Calculations with PBEsol in SIESTA are used to determine the biaxial strain in the (11-20) plane at which the volume per atom of TiNb2MoN4 (P3m1) equals 10.072 Å³, within a tolerance of 0.010 Å³. Each run must use one of the following settings: -1, -0.5, 0, +0.5 and +1 %.

We begin at 0 % and obtain 10.200 Å³. Because the current value is too high and stretching a crystal usually gives it more volume, the setting is moved accordingly. The run at −1 % gives 10.073 Å³. With this value the target of 10.072 Å³ is met within the tolerance, and the search is finished.